At which biaxial strain in the (010) plane does the volume per atom of BaSn2PbO6 (Pmm2) come to 13.08 Å³? The tolerance is 0.04 Å³. To answer this, I ran PBEsol calculations in VASP. The calculations can only be done at -4.5, -3, -1.5 and 0 %.

The search begins at 0 %. Here the result is 13.91 Å³. So far the result is too high. Since stretching a crystal usually gives it more volume, the next setting should be -1.5 %. The run with -1.5 % gives 13.62 Å³. I drew a straight line through the last two results. It meets the target at about -4.3 %. The nearest setting is -4.5 %, which gives 13.09 Å³. With 13.09 Å³, the run at -4.5 % is close enough to 13.08 Å³. This took three runs.

All runs are collected in the following table. They appear in the order in which they were done.

| strain (%) | volume per atom (Å³) |
|---|---|
| 0 | 13.91 |
| -1.5 | 13.62 |
| -4.5 | 13.09 |